Calculations with PBE in GPAW 26.7.0 were run on one candidate at a time to find which of 10 crystals of space group Cm that contain germanium had a mean nearest-neighbour distance of 2.38 Å, within 0.03 Å. Each candidate is listed below with its mean atomic mass, which was known before the search.

```
candidate   mean atomic mass (u)
Si11Ge                     31.80
Ge2Sb2S5                   61.01
GePb4C3                   117.18
Ge2Sb2Te5                 114.09
Si6GeSn                    44.98
Si3Ge                      39.22
Si7Ge3C4                   33.04
Si5Ge4PbC2                 55.18
Ge2Sb2Se5                  87.07
GeSnSb4Te8                121.37
```

Among crystals of space group Cm that contain germanium, a higher mean atomic mass had mostly gone with a larger mean nearest-neighbour distance in earlier results, and the choice was guided by this.

The first calculation, for Si6GeSn, gave 2.42 Å. Since the last result exceeded the target, Si3Ge was tried next, as its mean atomic mass of 39.22 u was lower. It gave 2.38 Å. Its result lay close enough to the target of 2.38 Å, so this was the crystal that was looked for.